The task is to find the biaxial strain in the (001) plane that brings the volume per atom of LaIrGe3 (I4mm) to 20.01 Å³. A deviation of up to 0.03 Å³ is accepted. We use PBEsol in CP2K. The calculations can be done at -1, 0, +1 and +2 % only.

First, a run at 0 %. It gives 20.24 Å³. The current result is too high. Because stretching a crystal usually gives it more volume, the search turned to -1 %, which gave 20.01 Å³. The value falls within the tolerance. The search took two runs in all.